## Finding the biaxial strain in the (001) plane that gives SiC2N4 (Pn-3m) a chosen volume per atom

At which biaxial strain in the (001) plane does the volume per atom of SiC2N4 (Pn-3m) come to 20.604 Å³, within 0.010 Å³? The following runs with HSE06 in VASP settle this. The workflow can run calculations only at 0, +1, +2 and +3 %.

The first run, at 0 %, gives 20.869 Å³. The first run used the setting at one end of the available range, and its result was too high. That leaves only the settings on one side, so the workflow moves on to +2 %, which gives 20.757 Å³. Still short of the target after a step in the right direction, we go on to +3 %. The result is 20.611 Å³. The result is within the tolerance, which ends the search.

For reference, all of the runs are collected here in the order they were carried out.

| strain (%) | volume per atom (Å³) |
|---|---|
| 0 | 20.869 |
| 2 | 20.757 |
| 3 | 20.611 |